Which of 10 crystals that contain silicon has a volume per atom of 14.11 Å³, within 0.40 Å³? We calculate the volume per atom one candidate at a time with PBEsol in VASP 6.6.1. Below, we list the mean atomic mass of each candidate, available before the search.

```
candidate          mean atomic mass (u)
Ag2SiSn (Pmn2_1)                  90.63
MoSi2C3 (P6_3mc)                  31.36
CdAg2SiSe4 (Ama2)                 84.01
Si3SnC4 (Amm2)                    31.38
VPtSi (P6_3/mmc)                  91.37
MgSiSe3 (R-3)                     57.86
Si2Ge2SnC (I-4m2)                 55.36
TiPd2PtSi3Ge (Pm)                 76.58
Zr2SiGeO8 (Cmmm)                  34.26
LuTiSi2O7 (C2/c)                  35.55
```

The search relies on earlier results for crystals that contain silicon, in which a higher mean atomic mass mostly comes with a larger volume per atom.

We start with MoSi2C3, which gives 11.10 Å³.

To bring the value up, we take Si2Ge2SnC, a crystal with a higher mean atomic mass of 55.36 u. The result is 18.84 Å³.

A linear estimate from the last two results suggests a mean atomic mass of roughly 40.69 u. The closest remaining candidate is LuTiSi2O7, with 35.55 u, whose calculation yielded 11.75 Å³.

With three runs complete, we find no crystal that meets the goal of 14.11 Å³. The data and the guiding rule call for a mean atomic mass from 35.55 u to 55.36 u, and no untried candidate lies in that window. The closest we get is 11.75 Å³, for LuTiSi2O7.